### Dependence of the maximum zone-centre phonon frequency without LO shift of Si2Ge3Sn (I-4m2) on biaxial strain in the (001) plane

The biaxial strain in the (001) plane at which Si2Ge3Sn (I-4m2) has a maximum zone-centre phonon frequency without LO shift of 379.6 cm⁻¹ (tolerance 0.9 cm⁻¹) is determined from a series of PET-OMat-S calculations with UPET. Calculations are available only at -1.5, -0.75, 0, +0.75 and +1.5 %.

At +1.5 %, the calculation yields 361.4 cm⁻¹. The value from the first run, taken at the outermost setting, was too low. This left one side of the range open, and 0 % was tried next, with the result 370.3 cm⁻¹. The straight line through the previous two results meets the target at roughly -1.57 %, so the next run is at -1.5 %, the closest setting available. It gives 379.4 cm⁻¹. This is within the tolerance of the target, and the search ends.